### Finding the shear strain between [1-100] and [11-20] that gives AlGaSbAs (R3m) the wanted band gap

Target: a band gap of 0.55 eV for AlGaSbAs (R3m), within 0.02 eV, to be reached by adjusting the shear strain between [1-100] and [11-20]. Runs use r2SCAN in GPAW 26.7.0. Geometries come from an earlier relaxation with PBEsol. We can run at 0, +1.5, +3 and +4.5 %, nothing in between.

Starting at 0 %: 0.86 eV.
Result too high at the extreme setting used first. Only one side is left to try, starting with +1.5 %: 0.77 eV.
A linear estimate from the last two runs points to about +5.2 %. The closest available setting, +4.5 %, gives 0.54 eV.
Target reached within the tolerance after three runs, so no further runs are needed.

Runs described so far, listed in the order made:

| strain (%) | band gap (eV) |
|---|---|
| 0 | 0.86 |
| 1.5 | 0.77 |
| 4.5 | 0.54 |